Using PBE0@PBE in GPAW, we calculate the ionisation energy of 11 films that contain arsenic one by one until a value of 5.883 eV, within 0.040 eV, turns up. These calculations start from structures that had already been relaxed with PBE.

For each candidate, the band gap from earlier calculations is listed here.

| candidate | crystal structure | film | band gap (eV) |
|---|---|---|---|
| Ga2AsP(11-20) | R3m | 6.0 Å | 1.7 |
| Al2SbAs(11-20) | R3m | 4.2 Å | 3.0 |
| Al2Ga2InAs5(010) | Cm | 8.2 Å | 2.5 |
| Ga3SbAsP(010) | Cm | 4.1 Å | 2.8 |
| AlGa2As3(010) | Imm2 | 18.3 Å | 2.3 |
| Ga5Sb3As2(110) | – | 11 Å, As at the surface | 1.5 |
| Al5Sb2As3(110) | – | 10 Å, Sb at the surface | 1.5 |
| AlAs(11-20) | wurtzite | 4.0 Å | 3.4 |
| Al4GaAs2P3(100) | Imm2 | 5.9 Å | 1.7 |
| Al8SbAs4P2N(11-20) | – | 8 Å, N at the surface | 2.6 |
| Al3Ga2As2P3(100) | Imm2 | 4.0 Å | 3.4 |

Earlier results for films that contain arsenic point to a trend. A larger band gap mostly comes with a higher ionisation energy, so we pick candidates accordingly.

1. The calculation for AlAs(11-20), our first candidate, gives an ionisation energy of 6.522 eV.
2. The last value is too high. A smaller band gap points to Al2Ga2InAs5(010), at 2.5 eV, which gives 5.880 eV.

The value is within the tolerance, so the search ends with this crystal after two runs.